Which of 12 crystals with the fluorite structure has an electronic permittivity of 3.00, within 0.08? Calculations with PBEsol in Quantum ESPRESSO are run for one candidate at a time. For each candidate, earlier calculations provide the band gap. They are summarised below.

| candidate | band gap (eV) |
|---|---|
| BeF2 | 6.277 |
| SnF2 | 3.167 |
| CaF2 | 7.242 |
| BaH2 | 1.041 |
| SrCl2 | 5.257 |
| CaCl2 | 4.703 |
| ZrO2 | 3.333 |
| BaF2 | 6.774 |
| SrH2 | 0.527 |
| BaCl2 | 5.501 |
| SiO2 | 1.914 |
| SrBr2 | 4.131 |

In crystals with the fluorite structure, the electronic permittivity and the band gap have mostly varied in opposite directions in earlier results. The search relies on this tendency when choosing candidates.

1. CaCl2 is calculated first. The result is 3.22.
2. This result is too high. A crystal with a larger band gap is taken next. This is SrCl2, with a band gap of 5.257 eV, and it gives 3.02.

This crystal is therefore the one sought, and the search ends.